Task: among 9 crystals that contain phosphorus, find one with a volume per atom of 13.6 Å³ to within 0.5 Å³. Candidates are calculated one after another with PBE+D3(BJ) in CP2K.

Here is the mean atomic mass for every candidate, known before the search:

```
candidate	structure	mean atomic mass (u)
GaInAsP	R3m	72.6
Al5SbAs3P	Cm	51.2
Ca4SbPI2	C2/m	70.9
InB4P5	Cm	31.3
GaInSbP	Pmm2	84.3
P5Cl2	R-3m	32.3
Al2GaInP4	R3m	45.3
Al2AsP	Cm	40.0
Ca8SbAsP2I4	P-1	67.9
```

Earlier results for crystals that contain phosphorus show that those with a higher mean atomic mass mostly have a larger volume per atom, which helps pick the next candidate.

Ca4SbPI2 goes first and gives 31.1 Å³. Too high, so we chose InB4P5, with a lower mean atomic mass of 31.3 u. It gives 13.6 Å³. This is the crystal we were looking for, found after two runs.